We have 15 crystals of space group Cm. We want one with an effective hole mass of 0.19 mₑ, give or take 0.04 mₑ. Each candidate is calculated separately with r2SCAN in VASP. The next table shows one known value per candidate. It is the band gap, taken from earlier calculations.

| candidate | band gap (eV) |
|---|---|
| MgZnGe2O4 | 1.40 |
| AlGa4AsP4 | 1.80 |
| Mg3Zn2HgSe2S4 | 1.79 |
| Mg3Zn3Cd2O8 | 1.05 |
| AlB3P4 | 0.73 |
| MgZnCd2S4 | 2.16 |
| Al3Ga4As7 | 1.58 |
| AlGaIn2Sb3As | 0.38 |
| Al2In2BP5 | 1.04 |
| SnPb2Te2S | 0.61 |
| ZnCdTe2 | 1.38 |
| In5As2P3 | 0.61 |
| Rb2Au2I5Cl | 0.72 |
| CaMg2CdO4 | 2.29 |
| Zn5PbSe3S3 | 1.39 |

We can use earlier results for crystals of space group Cm. In these, a larger band gap usually comes with a larger effective hole mass. So the band gap helps us choose.

1. We start with MgZnGe2O4. The calculation gives 0.76 mₑ.
2. The target is lower than this. We move to a crystal with a smaller band gap. That is AlB3P4, at 0.73 eV. The result is 0.33 mₑ.
3. This result is too high. So we pick a crystal with a smaller band gap. We choose SnPb2Te2S, whose band gap is 0.61 eV. It gives 0.17 mₑ.

This crystal is the one we wanted. The search ends after three runs.